A search over the strain along [100] under uniaxial stress for a target transverse strain of LaBrCl2 (Pm)

The target is a transverse strain of -0.692 % for LaBrCl2 (Pm), with a tolerance of 0.080 %. The setting to be varied is the strain along [100] under uniaxial stress. All runs use PBEsol in VASP. Calculations are available only at the following settings: -3, -1.5, +1.5 and +3 %.

The search starts at -3 %, which gives 0.804 %. The current value is too high. We recall that a crystal that is stretched in one direction usually shrinks across it. This points to -1.5 % as the next setting, and the calculation gives 0.395 %. A straight line through the two latest results suggests about +2.5 %. Since +3 % is the nearest setting, we run there. It gives -0.739 %. The target of -0.692 % is thus met. The search required three runs.

All runs are collected in the following table. They appear in the order of calculation.

<table>
<tr><th>strain (%)</th><th>transverse strain (%)</th></tr>
<tr><td>-3</td><td>0.804</td></tr>
<tr><td>-1.5</td><td>0.395</td></tr>
<tr><td>3</td><td>-0.739</td></tr>
</table>